The search is for one of 8 crystals that contain beryllium with a static permittivity of 6.9, give or take 0.1. Each candidate is calculated in turn with PBEsol in VASP 6.6.1. The table below collects the minimum direct gap of each candidate, taken from earlier calculations.

```
candidate         minimum direct gap (eV)
BeSe (wurtzite)                     3.957
ZnBeTeSe (Pmm2)                     1.406
BeSO4 (I-4)                         7.160
BeO (P4_2/mnm)                      7.087
Zn2BeSe2S (Imm2)                    2.002
BeCd3S4 (I-42m)                     1.643
Be2CdN2 (P-3m1)                     1.578
Mg2BeCdS4 (Cm)                      2.463
```

Among crystals that contain beryllium, a larger minimum direct gap has mostly gone together with a lower static permittivity in earlier results. That helps decide which candidate to try.

We start with Zn2BeSe2S, which comes out at 9.3. That is too high, so the next pick has a larger minimum direct gap: Mg2BeCdS4, at 2.463 eV. It gives 8.2. The value lies above the target. A crystal with a larger minimum direct gap should help, so BeSe (3.957 eV) is next, giving 7.7. The result is above the target, so we turn to a crystal with a larger minimum direct gap, namely BeO (7.087 eV), which gives 6.9. That matches the target of 6.9, so this crystal is the one the search was after.